# Finding the biaxial strain in the (001) plane that gives TiAl6Mo (P4/mmm) a chosen density

We want to find the biaxial strain in the (001) plane at which TiAl6Mo (P4/mmm) has a density of 4.36 g/cm³, with a tolerance of 0.01 g/cm³. To do this, we run PBEsol calculations in GPAW 26.7.0 at several settings. Keep in mind that the search is limited to the settings -3.6, -2.4, -1.2 and 0 %, because runs can only be carried out at these.

We begin at 0 % and obtain 4.19 g/cm³. The result so far is too low. Since stretching a crystal usually lowers its density, the next setting should lie on the side that corrects this, so we ran -1.2 %, which gave 4.27 g/cm³.

The last two runs define a straight line, and it meets the target at about -2.6 %. Since -2.4 % is the nearest setting we can use, we run there and find 4.36 g/cm³. This result meets the target within the tolerance, so we stopped the search at this point.